At which strain along [1-100] under uniaxial stress does the transverse strain of TiMoN2 (P-6m2) reach -0.62 %, within 0.06 %? We answered this with calculations using PBE in VASP 6.6.1. Calculations are available only at -2.4, -1.2, +1.2 and +2.4 %, so the answer is limited to these settings.

We started at -2.4 %, which gives 0.66 %. So far the result is too high. Because a crystal that is stretched in one direction usually shrinks across it, the search continued with +1.2 % and obtained -0.31 %.

The last two runs, joined by a straight line, suggest roughly +2.4 %, and the nearest setting we could use, +2.4 %, yields -0.61 %. That is close enough to the target, -0.62 %, and the search stops here after three runs.